The question is what biaxial strain in the (001) plane brings the strain normal to the plane of NiIrSi2 (Pmn2_1) to 3.0 %, give or take 0.3 %. It is settled by PBEsol calculations in VASP 6.6.1. The choice is restricted to -3, -1.5, +1.5 and +3 %.

At +3 %, the first calculation gives -2.8 %. The value so far is too low. Since a crystal that is stretched in a plane usually gets thinner across it, the next setting is -1.5 %, on the side this points to. It gives 1.5 %. A straight line through the last two runs reaches the target at about -3.1 %. The nearest available setting, -3 %, gives 3.1 %. That meets the target of 3.0 % within the tolerance, so no further runs are needed.